Search over biaxial strain in the (001) plane for a set density in TaAlSiGeO8 (I-4m2)

For TaAlSiGeO8 (I-4m2), the question is which biaxial strain in the (001) plane gives a density of 6.108 g/cm³, to within 0.006 g/cm³. It is answered with LDA calculations in VASP. Only the following settings can be calculated: -0.5, 0, +0.5 and +1 %.

At -0.5 %, the first result is 6.150 g/cm³. Because stretching a crystal usually lowers its density, a value that is too high points towards 0 %. That setting yields 6.110 g/cm³. That meets the target of 6.108 g/cm³ within the tolerance, and the search stops after two runs.